The task was to find, by calculation with PBEsol in GPAW 26.7.0, the biaxial strain in the (001) plane at which Cd2SeS (P-4m2) has a strain normal to the plane of 4.17 % within 0.40 %. I should say that runs are possible at -3, -1.5, +1.5 and +3 % and at nothing in between.

Starting at +3 %, the result was -4.56 %. The value so far is too low. Since a crystal that is stretched in a plane usually gets thinner across it, the next setting belongs on the side that corrects this, so I tried -1.5 %, which gives 2.17 %. Drawing a straight line through the last two results puts the target at roughly -2.8 %. The closest setting I could use was -3 %, and it gave 4.27 %. This result is close enough to 4.17 %, so no further runs are needed. The search took three runs in total.